In this exercise I search 11 crystals of space group P-3m1 for an effective electron mass of 0.642 mₑ, within 0.020 mₑ, calculating one candidate at a time with r2SCAN in the unnamed code. Earlier calculations give the band gap for each candidate, as listed here.

| candidate | band gap (eV) |
|---|---|
| CaCu2S2 | 1.621 |
| LaScAl2O6 | 4.003 |
| Cs3SrPb2Cl9 | 3.817 |
| Ba3Zr2PbO9 | 3.351 |
| La2YAl3O9 | 3.772 |
| Sc5GaN6 | 0.651 |
| CaCu2Se2 | 1.174 |
| Ag3IBr2 | 1.222 |
| HgPb2SeS2 | 0.447 |
| LaAl2BiO6 | 2.626 |
| CaCu2Te2 | 1.298 |

In earlier results for crystals of space group P-3m1, the band gap and the effective electron mass mostly rise together: a larger band gap usually means a larger effective electron mass. I let this guide the search.

For CaCu2Te2, the first candidate, I get an effective electron mass of 0.424 mₑ.

Since the value is too low, I move to CaCu2S2, whose band gap is larger at 1.621 eV. The result is 0.219 mₑ.

With CaCu2S2 I am further from the target than before, against the rule of thumb. Band gap is not all that matters here, and I keep searching. Since the value is too low, I move to LaAl2BiO6, whose band gap is larger at 2.626 eV. The result is 0.485 mₑ.

By a straight line through the two latest results, the target should lie at a band gap near 3.219 eV. The remaining crystal closest to this is Ba3Zr2PbO9 (3.351 eV). Its result is 0.647 mₑ.

This is the crystal I was after, which ends the search.